To find a crystal among 9 crystals that contain zirconium whose minimum direct gap equals 6.379 eV within 0.200 eV, we calculated the minimum direct gap candidate by candidate using r2SCAN0 in VASP. Prior to these calculations, the crystal structures were relaxed with PBEsol.

Each candidate's mean atomic mass was known beforehand and is given in the table below.

| candidate | mean atomic mass (u) |
|---|---|
| SrZrO3 (cubic perovskite) | 45.4 |
| Zr2GeO6 (C2) | 39.0 |
| ZrSe2 (Pca2_1) | 83.1 |
| ZrTiPb2O6 (P4mm) | 64.9 |
| ZrHfSiO6 (P2) | 43.8 |
| ZrO2 (P4_2/nmc) | 41.1 |
| ZrC (zinc blende) | 51.6 |
| ZrHf2TiO8 (Pm) | 52.0 |
| ZrTiO4 (F-43m) | 33.8 |

For crystals that contain zirconium, a higher mean atomic mass has mostly been found alongside a smaller minimum direct gap in earlier results, which informed the order in which candidates were examined. For the first candidate, Zr2GeO6, we obtain a minimum direct gap of 7.163 eV. The value exceeds the target, and we therefore selected SrZrO3, whose mean atomic mass of 45.4 u is higher. Its calculation gives 6.452 eV. The crystal thus meets the target of 6.379 eV within the tolerance and is the one the search was aimed at.